At which biaxial strain in the (001) plane does the band gap of ZnTe (zinc blende) reach 0.778 eV, within 0.020 eV? We answer this with calculations using PBEsol+D3 in PySCF. Before these calculations, the crystal structures had been relaxed with a different method, PBE. The available settings are 0, +1.2, +2.4 and +3.6 %, and runs can only be done at these values.

The first run, at 0 %, gives 1.008 eV.

Here is what we know so far: the first run used the end of the range, and its value is too high. The remaining settings all lie on one side of it. Trying +1.2 % next, we get 0.892 eV.

A linear estimate based on the last two runs points to about +2.4 %. At +2.4 %, the nearest available setting, the result is 0.782 eV.

This falls within the tolerance, so the search is finished.